The aim is the biaxial strain in the (11-20) plane at which InCuO2 (R-3m) has a mean nearest-neighbour distance of 1.919 Å (tolerance 0.001 Å). Runs were done with PET-OMAD-S in UPET 0.3.1. Only 0, +0.75, +1.5 and +2.25 % can be run, and nothing in between.

A first run at 0 % yields 1.912 Å.

Current result: too low. Stretching a crystal usually moves its atoms apart, so the correction points one way, and +0.75 % is the next run. It gives 1.919 Å.

The target was 1.919 Å, and this result is within the tolerance, which ends the search.